Which of 10 films that contain chlorine has an ionisation energy of 8.26 eV within 0.06 eV? To answer this, candidates were calculated one after another using PBE0@PBE as implemented in GPAW. All calculations used structures that had been relaxed beforehand with r2SCAN.

For reference, the values of band gap obtained in earlier calculations are summarised below for all candidates.

```json
[
  {"candidate": "Na3BrCl2(110)", "crystal structure": "I4/mmm", "film": "8.6 Å", "band gap (eV)": 6.663},
  {"candidate": "KClO3(010)", "crystal structure": "P2_1/m", "film": "5.6 Å", "band gap (eV)": 7.682},
  {"candidate": "KCl(110)", "crystal structure": "CsCl type", "film": "15.9 Å", "band gap (eV)": 6.287},
  {"candidate": "AgCl(001)", "crystal structure": "rock salt", "film": "11.1 Å", "band gap (eV)": 3.363},
  {"candidate": "CsClO4(001)", "crystal structure": "F-43m", "film": "16.2 Å", "band gap (eV)": 8.083},
  {"candidate": "RbK2Cl3(010)", "crystal structure": "Immm", "film": "9.5 Å", "band gap (eV)": 6.839},
  {"candidate": "NaCl(001)", "crystal structure": "rock salt", "film": "5.6 Å", "band gap (eV)": 7.155},
  {"candidate": "Ba2TlPCl2(11-20)", "crystal structure": "P-6m2", "film": "6.6 Å", "band gap (eV)": 1.495},
  {"candidate": "Rb2SnCl6(111)", "crystal structure": "Fm-3m", "film": "11.7 Å", "band gap (eV)": 4.848},
  {"candidate": "Cs2TeCl6(111)", "crystal structure": "Fm-3m", "film": "12.0 Å", "band gap (eV)": 4.236}
]
```

For films that contain chlorine, earlier calculations indicate that the ionisation energy is mostly higher where the band gap is larger. This relation informed the order in which candidates were examined.

The first calculation, for KCl(110), yields an ionisation energy of 6.96 eV. Since the result is too low, a candidate with a larger band gap was selected, namely CsClO4(001) (8.083 eV), which gives 8.77 eV. The last two results, connected by a straight line, point to a band gap of around 7.577 eV. Of those remaining, KClO3(010) lies nearest at 7.682 eV and yields 8.37 eV. From the last two results, a linear estimate gives a band gap of approximately 7.572 eV. Among the candidates not yet calculated, NaCl(001) (7.155 eV) is nearest, and its value is 8.27 eV. This crystal meets the requirement, and no further candidates were examined.